### How the biaxial strain in its plane is chosen to give PtPI (single layer) a wanted minimum direct gap

For PtPI (single layer), a minimum direct gap of 1.22 eV is wanted, with a tolerance of 0.02 eV. The biaxial strain in its plane is changed from run to run, and the minimum direct gap is calculated each time with PBE in FLEUR MaX-R8.1. The crystal structures used here had been relaxed beforehand with a different method, PBEsol. Calculations can be run only at the following settings: 0, +1, +2 and +4 %.

First, the calculation is run at 0 %, giving 1.57 eV. The first run was made at an end of the range, and the value obtained was too high. Only the settings on one side therefore remain, so +2 % is tried next. It gives 1.40 eV.

By a linear estimate through the last two points, about +4.1 % would be needed. The run is therefore made at +4 %, the nearest available setting, and gives 1.21 eV. The required accuracy has been reached, and the search is finished with three runs.